Aim of this experiment: find, among 16 tin-doped crystals, one with a substitution energy of 1.72 eV (tolerance 0.20 eV). Method: PBE in VASP, one candidate after the other.

Earlier calculations already give the distance to the site's neighbours for every candidate. These values are collected in the following table.

```
candidate,crystal structure,defect,mean distance to neighbours (Å)
AlCu,R-3m,"Sn-doped, cell of 32 atoms",2.81
Ga3Te4,Fd-3m,"Sn-doped, cell of 28 atoms",3.07
AlCu3,Cu3Au type,"Sn-doped, cell of 32 atoms",2.73
LaSc2AlO6,R3,"Sn-doped, cell of 40 atoms",2.27
GaP,R3m,"Sn-doped, +1.6% biaxial strain in the (111) plane, cell of 32 atoms",2.58
CaAl2,cubic Laves,"Sn-doped, cell of 24 atoms",2.95
Ti6Al16Pt7,Fm-3m,"Sn-doped, cell of 29 atoms",2.89
YF3,ReO3 type,"Sn-doped, cell of 32 atoms",2.18
ZrHf3N4,Pm-3m,"Sn-doped, cell of 32 atoms",2.29
Li2TaNbO6,R3,"Sn-doped, cell of 40 atoms",2.08
Al2GaSb3,P3m1,"Sn-doped, cell of 24 atoms",2.88
Hf2TiMoSi4,Pm,"Sn-doped, cell of 32 atoms",2.77
AlGa3As2N2,P3m1,"Sn-doped, cell of 32 atoms",2.14
Al4CuRh,I422,"Sn-doped, cell of 24 atoms",3.05
Ga2InSb2As,P3m1,"Sn-doped, cell of 24 atoms",2.75
TaAlO4,I4_1md,"Sn-doped, cell of 36 atoms",2.09
```

For tin-doped crystals, earlier results indicate that the substitution energy is mostly lower when the distance to the site's neighbours is larger. The next candidate is chosen with this in mind.

1. The first calculation, for Sn-doped Ga2InSb2As, gives 0.53 eV.
2. That is too low, so a crystal with a smaller distance to the site's neighbours is next: Sn-doped GaP, with a distance to the site's neighbours of 2.58 Å. It gives 1.74 eV.

The search is complete: this is the crystal we were after, found after two runs.